# Finding the share of Te replaced by Se at which Ge2SnTe3 (Cm) reaches a set density

Question: which share of Te replaced by Se gives Ge2SnTe3 (Cm) a density of 6.10 g/cm³, within 0.02 g/cm³? It is answered by runs with LDA in CP2K. At settings other than 0, 33.3, 50, 83.3 and 100 %, no runs are possible.

Starting at 50 %, the result is 6.22 g/cm³.

The result lies above the target. To find the direction, a second run is made at 100 %: 6.03 g/cm³.

Drawing a straight line through the last two results puts the target at about 82 %, so 83.3 % is run next and gives 6.11 g/cm³.

Since this lies within the tolerance of the target value, no further runs are needed.

For reference, here are all the runs in the sequence in which they were made.

| share replaced (%) | density (g/cm³) |
|---|---|
| 50 | 6.22 |
| 100 | 6.03 |
| 83.3 | 6.11 |